For GaIn3TeSe3 (P3m1), the question is which biaxial strain in the (0001) plane gives an in-plane stress of −0.9 GPa, within 0.2 GPa. Calculations with PBE+D3(BJ), run in VASP 6.6.1, are used to answer it. Keep in mind that runs exist only for -2.4, -1.2, +1.2 and +2.4 %, so the answer must be one of these settings.

At +2.4 %, the starting point, the result is 1.5 GPa. Because more stretching needs more tensile stress, a result that is too high tells us which side to search on. The next run uses +1.2 % and gives 0.8 GPa. From the last two runs, a linear estimate places the target at roughly −1.7 %. The next run is at −1.2 %, the closest available setting, and yields −0.9 GPa. This is within the tolerance, so the search ends here.

Each run mentioned above appears in the table below, listed in the order of execution.

| strain (%) | in-plane stress (GPa) |
|---|---|
| 2.4 | 1.5 |
| 1.2 | 0.8 |
| −1.2 | −0.9 |